**Selecting from crystals that contain tin by maximum zone-centre phonon frequency without LO shift**

The search covers 11 crystals that contain tin, and ends when a candidate with a maximum zone-centre phonon frequency without LO shift of 809.52 cm⁻¹, within 30.00 cm⁻¹, is found. Each PET-OMat-S calculation is done in UPET.

Previously calculated values of the bulk modulus are as follows for each candidate.

\begin{tabular}{lr}
\hline
candidate & bulk modulus (GPa) \\
\hline
InAg6Sn (Fm-3m) & 74 \\
Sn5TeSe4 (C2/m) & 43 \\
SnC (R-3m) & 97 \\
V2NiSnO8 (C2/m) & 77 \\
Cs2SnPbCl6 (P4/mmm) & 22 \\
YRu3Sn2 (P6/mmm) & 138 \\
Pt2WSnS8 (C2/m) & 42 \\
Ge2SnN4 (Cc) & 146 \\
Si5Sn (C2/m) & 75 \\
CuAuSn2 (P3m1) & 72 \\
SiGeSn2 (Cm) & 49 \\
\hline
\end{tabular}

In earlier results for crystals that contain tin, those with a higher bulk modulus have mostly had a higher maximum zone-centre phonon frequency without LO shift. This trend, which holds for crystals that contain tin, is used to guide the choice. Starting with YRu3Sn2, the result is 268.07 cm⁻¹. Too low, so Ge2SnN4 is chosen next for its higher bulk modulus of 146 GPa. Its result is 813.90 cm⁻¹. The search is complete after two runs, as this is the crystal sought.